Wanted is the biaxial strain in the (001) plane at which the in-plane stress of Ba2SrHfTi2O9 (Cmmm) comes to 5.9 GPa, give or take 0.7 GPa. The answer comes from calculations with MACE-MPA-0 in MACE. Results can be obtained at -2, -1, +1 and +2 % only.

The search starts at -1 %. The result is -3.4 GPa.

So far the value is too low. It is known that more stretching needs more tensile stress. This points to +2 % as the next setting. The result is 5.8 GPa.

This is within the tolerance of the target. The search ends with two runs in total.